Finding the biaxial strain in the (010) plane that gives MnFe2 (Fmmm) a chosen strain normal to the plane

For MnFe2 (Fmmm), we look for the biaxial strain in the (010) plane that gives a strain normal to the plane of 0.62 %, accepting a deviation of 0.10 %. The runs are done with UPET 0.3.1 at the PET-OMat-S level. Keep in mind that calculations are possible at -1.6, -0.8, +0.8 and +1.6 % and at no other settings.

The first run, at −1.6 %, gives 1.11 %. Known from physics: a crystal that is stretched in a plane usually gets thinner across it. With the current value too high, the search moves to +0.8 % and obtains −0.57 %. The last two runs, joined by a straight line, point to roughly −0.90 %. At −0.8 %, the nearest setting available, the result is 0.56 %. The result is within the tolerance, which completes the search. In total we made three runs.

The following table summarises the runs in the sequence in which they were performed.

```json
[
  {"strain (%)": -1.6, "normal strain (%)": 1.11},
  {"strain (%)": 0.8, "normal strain (%)": -0.57},
  {"strain (%)": -0.8, "normal strain (%)": 0.56}
]
```